Searching over the biaxial strain in the (010) plane for a wanted density of Mo2Se3S (Imm2)

We look for the biaxial strain in the (010) plane at which Mo2Se3S (Imm2) has a density of 6.512 g/cm³. A result within 0.010 g/cm³ of this counts as a match. All runs use LDA in CP2K. Before we look for an answer, keep in mind that calculations can only be run at a fixed set of settings, namely -1, 0, +1 and +2 %.

As a starting point we choose 0 %, and the calculation gives 6.716 g/cm³.

At this point the result is too high. Here a basic fact helps us: stretching a crystal usually lowers its density. Following it, we choose +1 % for the next run and obtain 6.613 g/cm³.

A straight line through the last two runs reaches the target at about +2.0 %. The nearest setting available is +2 %, and it gives 6.516 g/cm³.

We have reached 6.512 g/cm³ within the tolerance, and the search ends here.